### Target mean nearest-neighbour distance for V3Si (Pm-3n): search over biaxial strain in the (001) plane

For V3Si (Pm-3n), the biaxial strain in the (001) plane giving a mean nearest-neighbour distance of 2.3814 Å within 0.0007 Å is located by calculations with r2SCAN in the unnamed plane-wave code. Calculations are available only at the following settings: 0, +0.5, +1 and +1.5 %.

The search starts at 0 %, with a result of 2.4080 Å. The first run used the extreme setting at one end of the available range, and its value was already too high. Only settings on one side of it could therefore bring the value down, and the next run used +0.5 %, which gave 2.3875 Å.

The result approached the target without reaching it. The next run, at +1 %, continues in that direction and gives 2.3817 Å. This is within the tolerance, and the search was stopped after three runs.